**Finding the biaxial strain in the (001) plane at which Sr2TiNbO6 (P4/mmm) reaches a given density**

In this exercise we look for the biaxial strain in the (001) plane at which Sr2TiNbO6 (P4/mmm) has a density of 5.220 g/cm³, within 0.020 g/cm³. The calculations are done with PBE in VASP. We are restricted to the settings -1.5, 0, +1.5 and +3 %, and no other runs can be performed.

We begin at 0 % and obtain 5.321 g/cm³. So far the value is too high. Since stretching a crystal usually lowers its density, the next setting should lie on the side that corrects this, and we therefore try +3 %, which gives 5.095 g/cm³. A linear estimate from the last two points puts the target at roughly +1.3 %, so the next run is at +1.5 %, the nearest setting we can use. It yields 5.207 g/cm³. That is close enough to 5.220 g/cm³ to meet the tolerance, and the search is therefore finished.